Using SevenNet-0 in SevenNet, we calculate the elastic constant C33 of candidates from a set of 11 crystals of two elements, one at a time, until one lies within 10.00 GPa of 392.23 GPa. Earlier calculations give the mean nearest-neighbour distance for each of the candidates, as listed below.

| candidate | mean nearest-neighbour distance (Å) |
|---|---|
| Al4Co (R-3m) | 2.61 |
| AlPd (R-3m) | 2.64 |
| ZrO2 (P4_2/mnm) | 2.13 |
| Al2Co5 (R-3m) | 2.43 |
| PtPb2 (P31m) | 2.86 |
| ZnS (wurtzite) | 2.36 |
| GeO2 (P3_221) | 1.76 |
| GeSn (wurtzite) | 2.69 |
| Co3Pd (P-6m2) | 2.50 |
| NbCu (R-3m) | 2.77 |
| Mg2Ag (I4/mmm) | 2.88 |

The choice is guided by what earlier results show for crystals of two elements: where the mean nearest-neighbour distance is larger, the elastic constant C33 is mostly lower.

For PtPb2, the first crystal we try, the result is 31.12 GPa. Since the result is too low, the next candidate should have a smaller mean nearest-neighbour distance. We take ZrO2 (2.13 Å) and get 389.13 GPa. Its value is close enough to 392.23 GPa, which makes it the crystal we wanted. The search took two runs.